For Ta2O5 (Pmmn), we search for the share of Ta replaced by Cr that gives a maximum gap near the Fermi level of 2.88 eV within 0.09 eV. The calculations use r2SCAN in the unnamed code. The available settings are 0, 6.25, 12.5 and 25 %, and no others.

At 6.25 %, the first run yields 1.13 eV.

The result falls short of the target, but one run alone does not indicate the direction. A second run at 12.5 % gives 1.07 eV.

The result moves away from the target. A run on the other side, at 0 %, gives 2.86 eV.

This lies within the tolerance of the target, so the search ends.

All runs discussed above appear below, listed in the order in which they ran.

```json
[
  {"share replaced (%)": 6.25, "max. gap near the Fermi level (eV)": 1.13},
  {"share replaced (%)": 12.5, "max. gap near the Fermi level (eV)": 1.07},
  {"share replaced (%)": 0, "max. gap near the Fermi level (eV)": 2.86}
]
```